Let us find, among 13 crystals of space group R3, one whose bulk modulus is 86.61 GPa within 4.00 GPa. We calculate the candidates one by one with SevenNet-l3i5+D3(BJ) in SevenNet.

From earlier calculations we already know the volume per atom of every candidate:

| candidate | volume per atom (Å³) |
|---|---|
| HfZn2PbO6 | 12.080 |
| HfZn2SnO6 | 11.604 |
| Mg2TiGeO6 | 10.098 |
| Y2AlGa3In2O12 | 11.592 |
| AlGaBi2O6 | 11.537 |
| La5ScO9 | 15.739 |
| LaYI6 | 42.575 |
| AlIn3O6 | 11.732 |
| Mg2TiSiO6 | 9.573 |
| HfZn2SiO6 | 10.080 |
| HfZn2GeO6 | 10.671 |
| ScAl5N6 | 10.944 |
| Mg4Ti2SiGeO12 | 9.836 |

Earlier results for crystals of space group R3 show that those with a larger volume per atom mostly have a lower bulk modulus. We use this to guide the choice.

As a first try we take LaYI6. The calculated bulk modulus is 11.34 GPa. This is too low, so a crystal with a smaller volume per atom is chosen next: La5ScO9, with a volume per atom of 15.739 Å³. It gives 87.60 GPa. So this crystal is the one we were looking for.